Using CP2K with rev-vdW-DF2, we determined which pressure brings the lattice parameter b of NiRu3 (Pmmm) to 3.7165 Å, allowing a deviation of 0.0020 Å. Runs are available at 0, 2.5, 5 and 7.5 GPa and at no other settings.

We began at 0 GPa, which yields 3.7388 Å.
Because pressure usually shortens the lattice parameters, a result that is too high points towards 2.5 GPa. The calculation at that setting gives 3.7280 Å.
A straight line through the last two runs reaches the target at about 5.2 GPa. The nearest available setting is 5 GPa, which gives 3.7176 Å.
With 3.7176 Å at 5 GPa, the target of 3.7165 Å is reached. The search took three runs.